# ScGaN2 (P3m1): matching a target elastic constant C11 through the biaxial strain in the (0001) plane

In this example we wanted to know at which biaxial strain in the (0001) plane the elastic constant C11 of ScGaN2 (P3m1) reached 261.0 GPa, within 3.0 GPa. We answered this with PBEsol calculations in Quantum ESPRESSO 7.5. We could only run calculations at -3, -1.5, 0, +1.5 and +3 %, so we limited the search to these settings.

We began with a run at +1.5 %, which gave 247.2 GPa. Too low. One run did not tell us the direction, so we made a second one at -1.5 % and got 272.8 GPa.

We drew a straight line through the last two results. It crossed the target at about -0.1 %, so we ran the nearest available setting, 0 %, and got 259.2 GPa. This was within the tolerance, so the search stopped here.